We look for the pressure at which GaN (wurtzite) has a lattice parameter c of 5.117 Å, within 0.005 Å, and run PET-OMAD-S calculations in UPET to find it. For this question, the data set offers runs at 0, 4, 8 and 12 GPa and nowhere else.

The search begins at 4 GPa, which gives 5.151 Å. So far the result is too high. Because pressure usually shortens the lattice parameters, the next run uses 12 GPa and obtains 5.089 Å. A straight line through the last two runs reaches the target at about 8.4 GPa. The nearest available setting is 8 GPa, which gives 5.119 Å. With this result inside the tolerance, the search is complete.